Searching among crystals that contain silicon for a chosen density

Here we search 12 crystals that contain silicon for a density of 6.8 g/cm³, allowing 0.2 g/cm³. The calculations use WC in SIESTA and treat one candidate at a time. We already know the mean atomic mass of each crystal, and the table gives these values.

```
candidate   structure  mean atomic mass (u)
SiO2           P6_322                    20
TiNbSi4        P2_1/m                    42
NiPdSi4          R-3m                    46
SiO2         I4_1/amd                    20
TiSi2          I4/mmm                    35
TiPtSi           Pnma                    90
Pd4SiGe3           Pm                    84
Zr3HfSi3Ge         Pm                    76
TiRuSi           Pnma                    59
WSiSn2O8          R3m                    48
Co3NiSi4           R3                    43
ZnAu2SiS4         I-4                    77
```

To choose among the candidates, we use a trend seen in earlier results for crystals that contain silicon: those with a higher mean atomic mass mostly show a higher density.

Our starting candidate is SiO2 (P6_322). Its density turns out to be 2.1 g/cm³. Since the value is too low, the next candidate should have a higher mean atomic mass. We take TiRuSi, with 59 u, which gives 6.9 g/cm³. Since this falls within the tolerance, this crystal is the answer, found after two runs.